**Finding a crystal with a set band gap among crystals of space group P2/c that contain oxygen**

This search covers 8 crystals of space group P2/c that contain oxygen and looks for a band gap of 3.717 eV within 0.100 eV, using LAK as implemented in VASP 6.6.1 for one candidate after another. The atomic positions and cell shapes used here were obtained earlier with r2SCAN.

Below is the mean atomic mass of each candidate, known before the search starts.

\begin{tabular}{lr}
\hline
candidate & mean atomic mass (u) \\
\hline
LuTaO4 & 69.99 \\
InAgW2O8 & 59.86 \\
YTaO4 & 55.64 \\
TaInO4 & 59.96 \\
LaTaO4 & 63.98 \\
NbGaO4 & 37.77 \\
TaFeO4 & 50.13 \\
NbInO4 & 45.29 \\
\hline
\end{tabular}

Among crystals of space group P2/c that contain oxygen, a higher mean atomic mass mostly goes with a larger band gap, according to earlier results. This tells us where to look first.

The first candidate is NbInO4. Its band gap comes out as 3.930 eV. To bring the value down we choose a lower mean atomic mass: NbGaO4 has 37.77 u and gives 3.710 eV. That meets the target of 3.717 eV within the tolerance, and the search stops here.